## Search over strain along [0001] under uniaxial stress for the volume per atom of GaAgO2 (R-3m)

Target for GaAgO2 (R-3m): volume per atom of 11.899 Å³, tolerance 0.007 Å³. The setting varied is strain along [0001] under uniaxial stress. Calculations use PBEsol in Quantum ESPRESSO. The available settings are -0.8, 0, +0.8 and +1.6 %, and no others can be run.

Run 1: 0 %, result 11.942 Å³. Current result: too high. Because stretching a crystal usually gives it more volume, -0.8 % is the setting to try next. The run gives 11.897 Å³. That meets the target of 11.899 Å³ within tolerance. Search closed after two runs. Interpolated setting for exactly 11.899 Å³: about -0.764 %.